For FeCo2Ge (Heusler), the Fermi velocity is to be brought to 2.64 ×10⁵ m/s within 0.01 ×10⁵ m/s by choosing the pressure. Runs use PBE in VASP 6.6.1. Runs are possible only at 0, 2.5, 5, 7.5 and 10 GPa.

At 2.5 GPa, the first calculation gives 2.78 ×10⁵ m/s.

The value is above the target. With only one run the direction is unclear, so 7.5 GPa is tried next, giving 2.68 ×10⁵ m/s.

A straight line through the last two runs reaches the target at about 9.5 GPa. The nearest available setting, 10 GPa, gives 2.64 ×10⁵ m/s.

The result is within the tolerance. The search is complete after three runs.